The question for GaIn4Sb2As3 (Cm) is at which biaxial strain in the (010) plane its density reaches 5.568 g/cm³, within 0.010 g/cm³. We answer it with PBEsol calculations in VASP. The calculations can be done at -1.6, -0.8, 0, +0.8 and +1.6 % and at no other settings.

At +1.6 %, the starting point, the result is 5.510 g/cm³. Our current value was too low. Physics helps here: stretching a crystal usually lowers its density. That fixes the side of the next setting, 0 %, and the run there gave 5.629 g/cm³. A linear estimate from the two most recent runs gives about +0.82 %. The nearest available setting is +0.8 %, which yields 5.570 g/cm³. The value is within the tolerance, and we stopped the search at this point, after three runs in total.